### Finding the pressure that gives CsCl (CsCl type) a chosen change in volume per atom

We want the pressure that brings the change in volume per atom of CsCl (CsCl type) to -14.8 %. A deviation of up to 0.6 % is accepted. The runs use PET-OMAD-S, in UPET. Runs are only possible at 1.5, 3, 4.5 and 6 GPa.

The first run is at 1.5 GPa. It gives -6.7 %. Starting at an extreme setting gave a value that was too high. Only one direction is now open. The next run uses 3 GPa and returns -11.4 %. From the last two runs, a linear estimate gives roughly 4.1 GPa. The closest setting we can use is 4.5 GPa. There the value is -15.0 %. This meets the target of -14.8 %. We stop here.

Here are all the runs from this section, listed in the order they were made.

| pressure (GPa) | change in volume (%) |
|---|---|
| 1.5 | -6.7 |
| 3 | -11.4 |
| 4.5 | -15.0 |